At which pressure would the density of InCuO2 (P6_3/mmc) come to 6.60 g/cm³, within 0.02 g/cm³? This was determined by PET-MAD-S 1.6+D3(BJ) calculations in UPET. Calculations could be carried out only at 0, 2, 4 and 8 GPa.

The search began at 2 GPa, which gave 6.56 g/cm³.

Because pressure raises the density, a result that was too low indicated which side to search next. The workflow ran 4 GPa and obtained 6.65 g/cm³. Between the neighbouring settings 2 GPa and 4 GPa the result crossed the target of 6.60 g/cm³, but neither setting gave a value within the tolerance, so no setting was found. The closest was 2 GPa at 6.56 g/cm³. On a straight line between the two results, the target was reached at about 2.9 GPa.